### The biaxial strain in the (001) plane at which AlGaCu2S4 (I-4) reaches a desired minimum direct gap

To find where the minimum direct gap of AlGaCu2S4 (I-4) comes to 1.195 eV, within 0.010 eV, we vary the biaxial strain in the (001) plane and calculate each setting with PBE+D3 in VASP 6.6.1. A prior relaxation with PBE fixes the crystal structures used here. We can compute the crystal only at -3, -2, -1 and 0 %.

We start at 0 % and obtain 1.120 eV. The search starts at an extreme setting, and the value there is too low. That leaves only one direction to go. Setting -1 % comes next and yields 1.167 eV. Drawing a straight line through the two latest points puts the target near -1.6 %. At -2 %, the nearest setting we can use, the value is 1.217 eV. No setting meets the target. The neighbours -2 % and -1 % bracket 1.195 eV, but both miss it by more than the tolerance allows. Of the two, -2 % comes closest with 1.217 eV, and a straight line between them crosses the target near -1.6 %.